Among 15 crystals that contain titanium, we looked for one with a Debye temperature of 534.43 K, within 20.00 K. The Debye temperature was calculated with PBE in the unnamed plane-wave code, candidate by candidate.

Earlier calculations gave the volume per atom of each candidate. The table lists them.

```
candidate     structure  volume per atom (Å³)
Ti2N2O           Cmc2_1                  16.7
Li2TiAl         Heusler                  14.9
ZrTiSi2            Pmmm                  16.4
TiMnO3              R-3                  11.0
TiCo2Hg         Heusler                  13.9
HfTiNi2Sn2       Pmn2_1                  18.4
Ti4Co4SbAs3       P-43m                  15.3
TiTaN2             Imm2                  10.4
Ti3Ag        Cu3Au type                  17.2
Hf2TiSnO8            P2                  13.7
TiAu2MoO6        P4/mmm                  12.1
BaSrTi2O6         Fm-3m                  12.6
TiPd3        Cu3Au type                  15.1
Ti3Au        Cu3Au type                  16.9
BaNaTiBiO6        F-43m                  13.7
```

We relied on a trend seen in crystals that contain titanium. Where the volume per atom was larger, the Debye temperature was mostly lower. The next candidate was picked on that basis.

The first candidate was HfTiNi2Sn2. Its Debye temperature came out as 359.86 K. This was too low. We picked Ti4Co4SbAs3, with a smaller volume per atom of 15.3 Å³. The result was 464.67 K. The result was below the target. We chose TiCo2Hg, whose volume per atom was smaller at 13.9 Å³. It gave 294.03 K. This time the rule of thumb failed. TiCo2Hg was further from the target. So volume per atom was not all that counted, and we continued. Since the value falls short of the target, we choose a smaller volume per atom: TiMnO3 (11.0 Å³), which gives 540.57 K. That result lay within the tolerance. This was the crystal looked for, found after four runs.